### Finding the strain along [111] under uniaxial stress at which SrSnO3 (cubic perovskite) reached a chosen volume per atom

Using PET-OMat-S+D3(BJ) in UPET 0.3.1, we searched for the strain along [111] under uniaxial stress at which the volume per atom of SrSnO3 (cubic perovskite) came to 13.61 Å³, within 0.01 Å³. We were able to run the calculations at -2, -1, 0, +1 and +2 % and at no other settings.

At 0 %, the first calculation gave 13.65 Å³. At this point the value was too high. From physics, stretching a crystal usually gives it more volume. Following this, −1 % was run next and gave 13.59 Å³. The results for −1 % and 0 %, two neighbouring settings, bracketed 13.61 Å³, but neither was close enough. The search therefore ended without a match. −1 % was the closest, giving 13.59 Å³, and a straight line between the two points crossed the target near −0.7 %.